## Picking a crystal by transverse speed of sound from crystals that contain lithium

I look among 13 crystals that contain lithium for one with a transverse speed of sound of 4.435 km/s, to within 0.050 km/s. Each candidate is calculated in turn with PET-MAD-S 1.6 in UPET 0.3.1. From earlier calculations I already have the volume per atom of each candidate:

```
candidate             volume per atom (Å³)
Li2AlCuN2 (Pmn2_1)                   9.337
Li2BrCl (P4/mmm)                    18.622
CsLi2Cl3 (Cmcm)                     26.958
Li2HgSiTeSe3 (Cm)                   25.579
NaLiSn4As4 (P2/m)                   24.658
NaLiVBiO6 (R3)                      11.848
Li2La2Si2Ge (Cmc2_1)                21.377
Li2In2Ag (R3m)                      18.904
Li2MgPb (P6_3/mmc)                  22.611
SrLi2CdSb2 (Pmc2_1)                 26.437
LiAgCl2 (P4/mmm)                    20.026
Li3SI (R3)                          21.235
LiBr (rock salt)                    20.452
```

In earlier results for crystals that contain lithium, volumes per atom and transverse speeds of sound mostly move in opposite directions, a larger volume per atom with a lower transverse speed of sound. That guides which candidate I try.

Run 1 is CsLi2Cl3, giving 1.641 km/s. Since the value is too low, I pick Li2AlCuN2, whose volume per atom is smaller at 9.337 Å³. Result: 4.407 km/s. This crystal meets the target of 4.435 km/s, and the search is over.